Finding the strain along [1-100] under uniaxial stress that gives Li5NCl2 (R-3m) a chosen uniaxial stress

Our task is to find the strain along [1-100] under uniaxial stress at which Li5NCl2 (R-3m) has a uniaxial stress of 0.6 GPa, within 0.1 GPa. Calculations with PBEsol, run in the unnamed code, will answer it. Only the settings -1.5, -0.75, +0.75 and +1.5 % are open to calculation, and no values in between can be tried.

Our first calculation is made at -1.5 %. It gives -1.2 GPa. So far the value is too low. Physics gives a clear hint here: more stretching needs more tensile stress. Following that hint, we move to -0.75 % and obtain -0.6 GPa. Drawing a straight line through the last two results, we expect the target at roughly +0.75 %. We run at +0.75 %, the closest available setting, and obtain 0.6 GPa. The search is finished, since this value is close enough to 0.6 GPa. It took three runs.